## Band gap of crystals of four elements: search for a target value

The aim is a crystal among 13 crystals of four elements whose band gap is 1.501 eV, within 0.100 eV. The band gap is obtained with revPBE+D3(BJ) in CP2K for one candidate after another. Before these calculations, all structures had been relaxed with PBE.

For each candidate, the mean atomic mass is known in advance:

```
candidate           mean atomic mass (u)
AlGaIn3N5 (Cm)                      51.1
AlGaIn3P5 (Cm)                      59.6
Al5As2PN2 (R3m)                     34.4
Cs5SrCaP3 (I-4m2)                   88.5
Ga2In3As3P2 (R3m)                   77.1
Na2BiSbSe4 (Imma)                   86.6
SiGeCO6 (P2)                        23.2
K5SrCaP3 (I-4m2)                    41.6
AlGa2InSb4 (P-4m2)                  96.0
K4NaAgCl6 (Cmmm)                    41.7
MgZnIn4O8 (F-43m)                   48.4
AlInCdO4 (Imma)                     45.5
AlGa2InO6 (Cm)                      37.7
```

Among crystals of four elements, a higher mean atomic mass has mostly gone with a smaller band gap in earlier results. The search uses this to pick the next candidate.

First, AlGa2InO6 is calculated: 2.150 eV. The result exceeds the target. MgZnIn4O8, whose mean atomic mass is higher at 48.4 u, follows and gives 1.503 eV. MgZnIn4O8 meets the target with 1.503 eV, after two runs.